Target for LaCuO2 (R-3m): a density of 5.226 g/cm³, within 0.010 g/cm³. I change the biaxial strain in the (10-10) plane and calculate each setting with PET-OMat-S in UPET. The settings open to me are -1.6, -0.8, 0, +0.8 and +1.6 %, and nothing else.

Run 1 at 0 %: 5.328 g/cm³.

So far the result is too high. I know that stretching a crystal usually lowers its density, so the next setting to try was +1.6 %. It gave 5.233 g/cm³. Good enough: the result is within tolerance, and I made two runs in total.